# Screening films that contain niobium for a target ionisation energy

We seek a crystal with an ionisation energy of 7.0 eV, within 0.1 eV, among 12 films that contain niobium. Each candidate is calculated in turn with HSE06@PBE, using GPAW. The atomic positions and cell shapes had been optimised with PBEsol in advance.

Earlier calculations give the band gap of each candidate. The values are listed below.

| candidate | crystal structure | film | band gap (eV) |
|---|---|---|---|
| NaNbO3(11-20) | R3c | 11.0 Å | 4.42 |
| NbGaO4(110) | C2/m | 10.8 Å | 5.38 |
| NbBO4(110) | I4_1/amd | 8.8 Å | 4.78 |
| Li2NbBiO6(11-20) | R-3 | 7.8 Å | 2.55 |
| YNbO4(100) | P2_1 | 5.1 Å | 4.54 |
| LiNbO2(11-20) | P6_3/mmc | 7.2 Å | 0.82 |
| YNbSN2(11-20) | P-6m2 | 5.5 Å | 2.11 |
| Nb2O5(100) | C2/m | 6.4 Å | 3.91 |
| MgTaNbO6(100) | P-42_1m | 9.5 Å | 4.87 |
| NbNO(100) | I4_1md | 5.9 Å | 2.67 |
| LaNbSi2O8(100) | I-4m2 | 6.9 Å | 4.54 |
| Li2TaNbO6(11-20) | R-3 | 5.2 Å | 5.34 |

Earlier work on films that contain niobium links the band gap to the ionisation energy. Where the band gap is larger, the ionisation energy is mostly higher as well. This guides the selection.

MgTaNbO6(100) is calculated first. The result is 9.2 eV. The target lies below this value. The next crystal should have a smaller band gap, and NbNO(100), at 2.67 eV, is chosen. Its result is 7.0 eV. This is the crystal that was looked for. No further candidate needs to be examined.